Runs with r2SCAN in VASP 6.6.1 are used to find a crystal with an effective hole mass of 2.30 mₑ, within 0.08 mₑ. There are 12 crystals that contain tellurium to choose from, and they are calculated one at a time. The following table gives the minimum direct gap of each candidate. The values come from earlier calculations.

<table>
<tr><th>candidate</th><th>structure</th><th>minimum direct gap (eV)</th></tr>
<tr><td>ZnGaInTe4</td><td>I-4</td><td>1.40</td></tr>
<tr><td>Zn2SnTe2Se</td><td>Cm</td><td>0.96</td></tr>
<tr><td>Ba2SrTeO6</td><td>R-3</td><td>4.38</td></tr>
<tr><td>Mg5TeSe4</td><td>I4/m</td><td>2.26</td></tr>
<tr><td>Cd4Te2SeS</td><td>P-42m</td><td>0.92</td></tr>
<tr><td>NaAuTe4</td><td>P2/c</td><td>1.01</td></tr>
<tr><td>Mg3Hg2Te5</td><td>I-4m2</td><td>1.04</td></tr>
<tr><td>Zn5Te2Se2S</td><td>Imm2</td><td>1.55</td></tr>
<tr><td>Zn5Te3Se2</td><td>R3m</td><td>1.04</td></tr>
<tr><td>Cs2TeCl6</td><td>Fm-3m</td><td>3.08</td></tr>
<tr><td>Pb2Sb2Te3S2</td><td>Cm</td><td>0.45</td></tr>
<tr><td>Cd2TeSe</td><td>P-4m2</td><td>0.91</td></tr>
</table>

The choice of candidates is guided by earlier results. For crystals that contain tellurium, those with a larger minimum direct gap mostly have a larger effective hole mass.

The first run is for Zn2SnTe2Se. It gives 0.43 mₑ. This result is too low. A crystal with a larger minimum direct gap is therefore next. This is Cs2TeCl6, with a minimum direct gap of 3.08 eV. It gives 2.27 mₑ. The tolerance is met. The search ends after two runs.